For InSbTe3 (Immm), the pressure is sought at which the lattice parameter b equals 6.2001 Å to within 0.0100 Å. The runs are done with PBE in VASP. Runs are available only at 0, 2, 4 and 6 GPa.

At 0 GPa, the first result is 6.2722 Å. It is known that pressure usually shortens the lattice parameters. The value so far being too high, 2 GPa was chosen next and gave 6.1965 Å.

This lies within the tolerance of the target, so the search ends. The runs, interpolated, put exactly 6.2001 Å at about 1.90 GPa.